**Matching a desired lattice parameter a among crystals with the spinel structure**

Which of 14 crystals with the spinel structure has a lattice parameter a of 9.3264 Å, within 0.1000 Å? To find out, the lattice parameter a is calculated with SevenNet-l3i5 in SevenNet, one candidate at a time.

The table below lists the mean atomic mass of each candidate, which is already known.

```
candidate  mean atomic mass (u)
ZnIn2Te4                    115
Al2CoO4                      25
Zn2SnO4                      45
Cr2FeS4                      41
MgGa2O4                      33
ZnRh2O4                      48
ZnIn2S4                      60
NaTi2O4                      26
MgTi2O4                      26
Cd2SnO4                      58
MnGa2O4                      37
Ga2CdO4                      45
Co2SiO4                      30
NiRh2O4                      47
```

For crystals with the spinel structure, previous calculations show that those with a higher mean atomic mass usually also have a larger lattice parameter a, and the search makes use of this trend.

1. The search starts with ZnRh2O4, which gives 8.6518 Å.
2. Being too low, the result points towards a higher mean atomic mass, so ZnIn2S4 is tried next. Its mean atomic mass is 60 u, and it yields 10.7503 Å.
3. The value lies above the target. A lower mean atomic mass is needed, and Cd2SnO4, with 58 u, gives 9.3307 Å.

This result is close enough to the target of 9.3264 Å, which makes this crystal the one sought.